We now ask which of 11 crystals of space group P-42m has an elastic constant C33 of 234.22 GPa, within 9.00 GPa. The elastic constant C33 is calculated with PET-OMAD-S in UPET, one candidate at a time. Before starting, it helps to recall the volume per atom of the candidates, known from earlier calculations:

```json
[
  {"candidate": "Cd4TeSe2S", "volume per atom (Å³)": 28.7},
  {"candidate": "Ga4SbAs2P", "volume per atom (Å³)": 23.4},
  {"candidate": "Al6GaBN8", "volume per atom (Å³)": 9.9},
  {"candidate": "Al6GaBSb8", "volume per atom (Å³)": 27.5},
  {"candidate": "B4AsPN2", "volume per atom (Å³)": 9.1},
  {"candidate": "Al4Bi2SbAs", "volume per atom (Å³)": 28.8},
  {"candidate": "AlGaIn2N4", "volume per atom (Å³)": 13.1},
  {"candidate": "TaNbCu6Se8", "volume per atom (Å³)": 21.8},
  {"candidate": "Al2GaSbN4", "volume per atom (Å³)": 12.6},
  {"candidate": "Al6GaBAs8", "volume per atom (Å³)": 21.6},
  {"candidate": "Al6GaBP8", "volume per atom (Å³)": 19.1}
]
```

To choose among the candidates, we use a trend seen in earlier results for crystals of space group P-42m: those with a larger volume per atom mostly show a lower elastic constant C33.

1. The first candidate is Al6GaBSb8, and its elastic constant C33 comes out as 79.64 GPa.
2. Since the value is too low, the next candidate should have a smaller volume per atom. We take Al6GaBP8, with 19.1 Å³, which gives 134.22 GPa.
3. That lies below the target, so we look for a smaller volume per atom. The choice is AlGaIn2N4, whose volume per atom is 13.1 Å³, and the result is 228.55 GPa.

This is close enough to the target, so we have found the crystal in question.